Selecting from crystals that contain titanium by their volumes per atom

Calculations with optB88-vdW, carried out in CP2K for one candidate after another, are used to find which of 15 crystals that contain titanium has a volume per atom of 24.3 Å³ within 0.6 Å³. The following table gives the mean atomic mass, known already, for all candidates.

```
candidate          structure  mean atomic mass (u)
SrTiO3      cubic perovskite                    37
BaTiO3                   R3m                    47
HfTiN2Cl2             P2_1/m                    54
Ba2TiPbO6              Fm-3m                    63
TiZnF6                   R-3                    28
TiWAs2                  Imm2                    95
Ti3AlB2             P6_3/mmc                    32
ZrHfTi2Te8              P2/m                   116
ZrTiSi2                 Pmmn                    49
TiSi3O8                 C2/m                    22
Ti2TaNbN4               Pmm2                    53
Hf2TiSe6               P-3m1                    98
ZrTiSi2                 Pmmm                    49
TiSn2Se6                C2/m                    84
TiMoC                 I4_1md                    52
```

Among crystals that contain titanium, a higher mean atomic mass has mostly gone together with a larger volume per atom in earlier results, and the search makes use of this.

The search starts with BaTiO3. Its volume per atom is 13.3 Å³. Below the target as it is, this result calls for a crystal with a higher mean atomic mass. The choice falls on Hf2TiSe6, with 98 u, which gives 24.6 Å³. The crystal sought is therefore this one, found within the tolerance of the target after two runs.